Among 11 crystals that contain gallium, one with a band gap of 0.98 eV is sought. The tolerance is 0.04 eV. Candidates are calculated one after the other with PBEsol in Elk. The crystal structures were relaxed beforehand with PBE.

The mean atomic mass of every candidate is already known. It is listed below.

| candidate | structure | mean atomic mass (u) |
|---|---|---|
| GaInN2 | P-4m2 | 53.1 |
| Ca2GaCuSe4 | I-42m | 66.2 |
| LiGa2Ag | Heusler | 63.6 |
| AlGa3Sb4 | P3m1 | 90.4 |
| GaIn2P3 | I-4m2 | 65.4 |
| AlGa3P4 | P-43m | 45.0 |
| AlGaInAsP2 | Pmm2 | 58.1 |
| Ga3SbAsP | P3m1 | 72.8 |
| Ga3SbAs2 | I-4m2 | 80.1 |
| AlGaIn2AsP3 | Pmm2 | 61.8 |
| NbGa3 | I4/mmm | 75.5 |

Earlier results cover crystals that contain gallium. In them, a smaller band gap usually accompanies a higher mean atomic mass. That trend guides which candidate comes next. First candidate: Ga3SbAs2. The calculation gives 0.00 eV. The result is below the target. So a crystal with a lower mean atomic mass comes next: AlGaInAsP2, at 58.1 u. It yields 0.96 eV. The match is found. The search ends here, after two runs.